For Cs4CuRhC4 (P-3m1), runs with PBEsol in VASP 6.6.1 were used to locate the biaxial strain in the (11-20) plane that gives a density of 4.359 g/cm³ ± 0.010 g/cm³. The search is restricted to the computed settings, namely 0, +1.5, +3 and +4.5 %.

The first run, at 0 %, gives 4.449 g/cm³.

As stretching a crystal usually lowers its density, and the value obtained so far was too high, the search continued with +1.5 %. The result was 4.365 g/cm³.

With this result the target of 4.359 g/cm³ is met within the tolerance, and the search ends.